### Which of the crystals of space group P2/m has the wanted density

The task is to find, among 13 crystals of space group P2/m, a crystal with a density of 8.618 g/cm³, within 0.200 g/cm³. We calculate the density for one candidate after another, with PBE in the unnamed plane-wave code. Below, the candidates are listed with their mean atomic mass, which we know beforehand.

<table>
<tr><th>candidate</th><th>mean atomic mass (u)</th></tr>
<tr><td>Ti3TaO8</td><td>37.71</td></tr>
<tr><td>Ti2SiGe</td><td>49.11</td></tr>
<tr><td>TiSi3O8</td><td>21.68</td></tr>
<tr><td>Ti3VO8</td><td>26.88</td></tr>
<tr><td>Mg3HgO4</td><td>42.19</td></tr>
<tr><td>Fe7Co6Ni</td><td>57.37</td></tr>
<tr><td>Fe3CoNi8</td><td>58.00</td></tr>
<tr><td>La4N3F3</td><td>65.47</td></tr>
<tr><td>Ti3NbO8</td><td>30.37</td></tr>
<tr><td>Cr2WMoN4</td><td>54.98</td></tr>
<tr><td>TiTaAl8</td><td>44.47</td></tr>
<tr><td>Co2Cu</td><td>60.47</td></tr>
<tr><td>TiNi2WSi4</td><td>57.68</td></tr>
</table>

The choice is guided by what earlier results show for crystals of space group P2/m. Within this group, a higher mean atomic mass mostly comes with a higher density.

Our starting candidate is TiSi3O8. Its density turns out to be 4.146 g/cm³. We are below the target, and a crystal with a higher mean atomic mass comes next: Fe7Co6Ni, at 57.37 u. Its result is 8.261 g/cm³. From a linear estimate based on the last two runs, the target should lie at a mean atomic mass near 60.47 u. The closest candidate left is Co2Cu, with 60.47 u. Its result is 8.907 g/cm³. A linear estimate gives a mean atomic mass of about 59.08 u. Among the remaining candidates, Fe3CoNi8 comes closest at 58.00 u. It gives 8.664 g/cm³. That matches the target of 8.618 g/cm³, so this is the crystal we wanted, and the search is complete after four runs.